The question is which share of Sn replaced by Ge brings the mean nearest-neighbour distance of SiSn (C2/m) to 2.4352 Å, within 0.0070 Å. It is answered with PBEsol in VASP 6.6.1. The data set covers 0, 25, 50, 75 and 100 % and no other settings.

First run: at 25 %, 2.4703 Å. This is above the target, and the direction is not yet known. The next run is at 75 % and gives 2.3952 Å.

A straight line through the last two runs reaches the target at about 48 %. The nearest available setting is 50 %. It gives 2.4316 Å. The result is within the tolerance, so no further run is needed.

Each run described above appears in the table below, in order.

| share replaced (%) | mean nearest-neighbour distance (Å) |
|---|---|
| 25 | 2.4703 |
| 75 | 2.3952 |
| 50 | 2.4316 |